The aim is to determine at which share of Pt replaced by Pd the density of MgPt3N3F3 (Pm) reaches 5.4 g/cm³, within 0.2 g/cm³. This is addressed with calculations at the PBE level in Quantum ESPRESSO. Calculations are available only at 0, 33.3, 66.7 and 100 %.

The search begins at 0 %, where the result is 8.4 g/cm³. A value that is too high at the very edge of the range leaves only one direction open. Accordingly, 66.7 % is tried next, with a result of 6.5 g/cm³. Since the previous step went the right way but fell short, the next setting lies further on, at 100 %. It gives 5.4 g/cm³. This lies within the tolerance, and no further runs are required.